## Finding a wanted band gap among crystals of space group Cmc2_1

In this section I look among 10 crystals of space group Cmc2_1 for one whose band gap is 1.5 eV, to within 0.1 eV. Each candidate was calculated in turn with LDA, using CP2K 2026.2. Before these calculations, I relaxed the structures with a different method, r2SCAN. The table below gives the mean atomic mass of every candidate, which was known before the search began.

| candidate | mean atomic mass (u) |
|---|---|
| Ga2BP3 | 41 |
| Ga2InP3 | 58 |
| Zn2CdS3 | 57 |
| Ag5SbS4 | 79 |
| Ca3Mn2O7 | 29 |
| La2Ti2O7 | 44 |
| MoAsP | 67 |
| Al4CO4 | 20 |
| La2TiGeO7 | 46 |
| Ag5PS4 | 70 |

For crystals of space group Cmc2_1, previous results indicate that the band gap is mostly smaller when the mean atomic mass is higher. This tells me which candidate to take next.

For Al4CO4, the first candidate, I obtain 3.9 eV.

Since the value exceeds the target, the next candidate should have a higher mean atomic mass. I chose Zn2CdS3 (57 u) and obtained 1.5 eV.

That matches the target of 1.5 eV, and the search among the crystals is complete.